Using PBE in VASP, we calculate the mean nearest-neighbour distance of 9 crystals of four elements one by one until a value of 2.836 Å, within 0.020 Å, is found. For all candidates, the mean atomic mass is known in advance, as given in the following table.

```
candidate   structure  mean atomic mass (u)
BaCaRu2O6        Amm2                    48
Ba2HfTiO6        P4mm                    60
Al2GaIn3N6         Cm                    46
BaHfFe2Si2       P4mm                    81
Sc2Ga2P3N      I4/mmm                    42
GeSnPb6C4          C2                   124
NaLiIr2O4        P2/m                    60
MgHgPbSe3         P-6                   112
Zr6PC2N            R3                    62
```

Among crystals of four elements, a higher mean atomic mass has mostly gone together with a larger mean nearest-neighbour distance in earlier results, and the choice of candidates is guided by this. For Sc2Ga2P3N, the first candidate, the mean nearest-neighbour distance comes out as 2.331 Å. Because this is too low, the search moves to MgHgPbSe3, a crystal with a higher mean atomic mass of 112 u. Its result is 2.829 Å. With this result, the crystal sought has been found, after two runs in total.